Which of 11 crystals of space group P3m1 has a minimum optical phonon frequency of 118.70 cm⁻¹, within 4.00 cm⁻¹? We calculate the minimum optical phonon frequency for one candidate at a time, with optB88-vdW in CP2K.

We already know the mean nearest-neighbour distance of every candidate from earlier calculations. Here they are.

| candidate | mean nearest-neighbour distance (Å) |
|---|---|
| AlAsN2 | 1.9377 |
| TaVMo | 2.6864 |
| HfSnSe2S2 | 2.6582 |
| AlInBiAs | 2.6199 |
| NbWTe2Se2 | 2.6683 |
| NbWSe2S2 | 2.5022 |
| Al3BAs2P2 | 2.2698 |
| In2SbAs | 2.7449 |
| InBN2 | 1.7185 |
| CdSiN2 | 1.8448 |
| Sn3Se5S | 2.7560 |

Earlier results for crystals of space group P3m1 show that those with a larger mean nearest-neighbour distance mostly have a lower minimum optical phonon frequency. We use this to guide the choice.

First we calculate Sn3Se5S. We get 20.86 cm⁻¹.

The result lies below the target. The next candidate needs a smaller mean nearest-neighbour distance. We take CdSiN2 (1.8448 Å) and get 121.24 cm⁻¹.

That matches the target of 118.70 cm⁻¹, and we stop here after two runs.